We sought to identify which of 12 crystals of space group Fm-3m has an effective electron mass of 0.294 mₑ, to within 0.010 mₑ, by calculating the effective electron mass of one candidate at a time with PBEsol in VASP 6.6.1.

The band gap of each candidate, as obtained in earlier calculations, appears in the table below.

```
candidate	band gap (eV)
RbKMg2F6	7.13
La2TiZnO6	2.32
Tl2SnBr6	0.87
Cs3Sb	0.84
Ba2BiAsO6	1.50
LuAl2BiO6	2.42
RbNa2BiI6	2.46
K2AgBiCl6	1.56
Cs2NaSbCl6	2.97
Ca2LaNbO6	2.97
Rb2CuSbCl6	0.55
ScPb2SbO6	2.67
```

Among crystals of space group Fm-3m, earlier results show that a larger band gap generally goes with a larger effective electron mass. This trend guided the choice of candidates.

The initial candidate was Tl2SnBr6, whose effective electron mass came out at 0.237 mₑ. With the result below the target, the search moved to K2AgBiCl6, whose band gap is larger at 1.56 eV, and obtained 0.367 mₑ. Since the value was too high, Ba2BiAsO6 was calculated next, its band gap of 1.50 eV being smaller. The result was 0.300 mₑ. This crystal thus satisfies the target of 0.294 mₑ and concludes the search.